# Screening of crystals that contain oxygen for a specified density

Among 13 crystals that contain oxygen, the crystal with a density of 7.599 g/cm³, within 0.200 g/cm³, was searched for by calculating candidates individually with rev-vdW-DF2 in CP2K. For each candidate the mean atomic mass is already available, and the values are listed below.

```
candidate,structure,mean atomic mass (u)
CaMgC2O6,R-3,18.4
HfO2,Pbcn,70.2
ZrTi3O8,P-4m2,30.2
CsOs2O6,Fd-3m,67.7
SnPbO3,cubic perovskite,74.8
HfPbO3,cubic perovskite,86.7
Zr2HfTiO8,C222,44.7
NiO,P4/nmm,37.3
Ca2SnO4,Imma,37.6
SrHfO3,cubic perovskite,62.8
SnO2,I4_1/amd,50.2
SnSiO4,Cmmm,35.1
Ba2HfO4,I4/mmm,73.9
```

Among crystals that contain oxygen, earlier results show that a higher mean atomic mass generally goes with a higher density. This trend guided the choice of candidates.

We began with Ca2SnO4, for which the density was calculated to be 4.106 g/cm³. The result lies below the target. The next candidate, CsOs2O6, has a higher mean atomic mass (67.7 u) and gave 7.689 g/cm³. As the value lies within the tolerance, this is the crystal sought, found after two runs.